The aim here is to identify, among 12 crystals with the rock-salt structure, a crystal whose band gap equals 3.4 eV within 0.2 eV. Candidates are calculated one after another with PBEsol+D3(BJ) in VASP.

Each candidate is listed below with its mean atomic mass, which does not need to be calculated.

| candidate | mean atomic mass (u) |
|---|---|
| MgTe | 75.95 |
| InSe | 96.90 |
| NaCl | 29.22 |
| MgO | 20.15 |
| CdO | 64.20 |
| MgS | 28.18 |
| MgSe | 51.64 |
| BeO | 12.51 |
| LaS | 85.48 |
| LuS | 103.52 |
| ZnO | 40.69 |
| CaO | 28.04 |

For crystals with the rock-salt structure, earlier results suggest that a higher mean atomic mass usually accompanies a smaller band gap, and the candidates are chosen with this in mind. The first calculation, for MgS, gives a band gap of 2.8 eV. Since the value falls short of the target, the next candidate should have a lower mean atomic mass. The choice falls on MgO (20.15 u), which gives 4.9 eV. The last two results, joined by a straight line, point to a mean atomic mass of about 25.89 u. This is best matched among the remaining candidates by CaO (28.04 u), for which the value is 3.5 eV. The result matches the target of 3.4 eV, so this crystal is the one sought.